The task is to find one of 14 crystals that contain gallium whose band gap is 3.860 eV, within 0.100 eV. The band gap is obtained from calculations with PBE+D3 in GPAW, made for a single candidate at a time. The crystal structures used here had been relaxed beforehand with PBEsol. For guidance we have the mean atomic mass of each candidate, which is known in advance and given in the following table.

<table>
<tr><th>candidate</th><th>mean atomic mass (u)</th></tr>
<tr><td>GaIn5As2P4 (P1)</td><td>76.5</td></tr>
<tr><td>Ga5SbAs4 (Cm)</td><td>77.0</td></tr>
<tr><td>AlGa2SbAs2 (P3m1)</td><td>73.0</td></tr>
<tr><td>Al4Ga3In3Sb10 (Pm)</td><td>94.0</td></tr>
<tr><td>GaIn3N4 (P3m1)</td><td>58.8</td></tr>
<tr><td>Al2Ga2In4SbAs7 (Amm2)</td><td>81.2</td></tr>
<tr><td>LaGaAs (I-4m2)</td><td>94.5</td></tr>
<tr><td>Ga2In2As3P (Cm)</td><td>78.1</td></tr>
<tr><td>AlGa2InO6 (R3)</td><td>37.7</td></tr>
<tr><td>Al3GaO6 (Cm)</td><td>24.7</td></tr>
<tr><td>AlGa2P3 (I-4m2)</td><td>43.2</td></tr>
<tr><td>Al2Ga2SbAsP2 (Cm)</td><td>56.5</td></tr>
<tr><td>Al5GaP3N3 (Cm)</td><td>28.3</td></tr>
<tr><td>Al5GaAs6 (P31m)</td><td>54.5</td></tr>
</table>

Earlier results for crystals that contain gallium show that those with a higher mean atomic mass mostly have a smaller band gap. This guides the choice among the candidates.

1. The first candidate is Al2Ga2SbAsP2, whose band gap comes out as 0.585 eV.
2. To raise the result, a crystal with a lower mean atomic mass is chosen, namely Al3GaO6 at 24.7 u, and it yields 3.818 eV.

That agrees with 3.860 eV within the tolerance, so this crystal is the one we were looking for.